### Which of the films with (001) faces has the wanted ionisation energy

We want to find, among 8 films with (001) faces, a crystal whose ionisation energy is 3.8 eV, allowing 0.2 eV. The ionisation energy is calculated for one candidate after another with PBEsol in Quantum ESPRESSO 7.5.

For each candidate the band gap is known from earlier calculations, and the values are as follows.

```
candidate      crystal structure    film  band gap (eV)
Sc3Al2N5(001)               Immm  22.8 Å           0.50
MgHf2O5(001)                Cmcm  10.4 Å           3.55
ZnSiO3(001)                 C2/m  16.6 Å           2.78
ScAlN2(001)             I4_1/amd   8.3 Å           1.25
RbCl(001)              rock salt   9.8 Å           4.80
GeSnO4(001)               P2_1/c   5.1 Å           1.10
BaS2(001)                   Cmcm  15.0 Å           0.79
SiO2(001)               P4_12_12  10.6 Å           3.72
```

In earlier results for films with (001) faces, the band gap and the ionisation energy mostly rise together: a larger band gap tends to come with a higher ionisation energy. This informs which candidate we take. We start with RbCl(001), which gives 6.1 eV. Too high. The next candidate, MgHf2O5(001), has a smaller band gap of 3.55 eV and gives 5.4 eV. From a linear estimate based on the last two results, the target lies at a band gap of about 0.69 eV. The nearest remaining candidate, BaS2(001) with 0.79 eV, gives 3.8 eV. With this crystal the target of 3.8 eV is met, and the search ends after three runs.